The defect formation energy of strontium vacancies and the search for a prescribed value

Among 12 strontium vacancies, a crystal is sought whose defect formation energy is 7.60 eV, to within 0.30 eV. For this purpose the defect formation energy is calculated candidate by candidate with PBEsol using Quantum ESPRESSO 7.5. The outward shift of the neighbours of each candidate is known from earlier calculations and is listed in the table below.

```
candidate   crystal structure                                                      defect  mean outward shift of neighbours (Å)
Sr2TaAlO6               Fm-3m                                Sr vacancy, cell of 39 atoms                                 0.071
SrSiO3       cubic perovskite                                Sr vacancy, cell of 39 atoms                                 0.020
BaSr2Ti3O9              P-3m1                                Sr vacancy, cell of 29 atoms                                 0.036
BaSr2O3                 P-3m1                                Sr vacancy, cell of 23 atoms                                 0.242
Sr4CdHgGe2               R-3m  Sr vacancy (next to 3 Cd, 4 Ge and 1 Hg), cell of 31 atoms                                -0.756
SrPd2             cubic Laves                                Sr vacancy, cell of 23 atoms                                -0.063
Sr2PbO4                  Pbam                                Sr vacancy, cell of 27 atoms                                 0.189
Sr2TiNbO6               Fm-3m                                Sr vacancy, cell of 29 atoms                                 0.057
Sr2SnS4                  Ama2                  Sr vacancy (7-fold site), cell of 27 atoms                                 0.021
Ba3Sr                   Fm-3m                                Sr vacancy, cell of 31 atoms                                -0.147
SrTiO3       cubic perovskite                                Sr vacancy, cell of 34 atoms                                 0.079
SrSi2                    R-3m                                Sr vacancy, cell of 35 atoms                                 0.008
```

The choice is guided by a trend seen in earlier results for strontium vacancies: among them, a larger outward shift of the neighbours mostly goes with a higher defect formation energy. As the first candidate, the Sr vacancy in Sr2TiNbO6 is taken. Its defect formation energy comes out as 3.57 eV. The value is too low. The next candidate is therefore the Sr vacancy in BaSr2O3, whose outward shift of the neighbours is larger, at 0.242 Å, and for which 7.56 eV is obtained. The target of 7.60 eV is met within the tolerance, and the search among the crystals ends here.